Transverse strain of BaCu2S2 (I4/mmm) as a function of strain along [110] under uniaxial stress

Runs with PET-MAD-S 1.6 in UPET 0.3.1 are used to find the strain along [110] under uniaxial stress at which BaCu2S2 (I4/mmm) reaches a transverse strain of 0.27 %. A deviation of up to 0.05 % is accepted. The settings available for runs are -1.5, -0.75, +0.75 and +1.5 %, and no others.

At −1.5 %, the first run yields 0.52 %. So far the result is too high. Since a crystal that is stretched in one direction usually shrinks across it, the next run uses +0.75 %. The result is −0.24 %. The last two runs, joined by a straight line, hit the target near −0.76 %. The closest available setting is −0.75 %, which gives 0.26 %. This result meets the target. The search stops after three runs.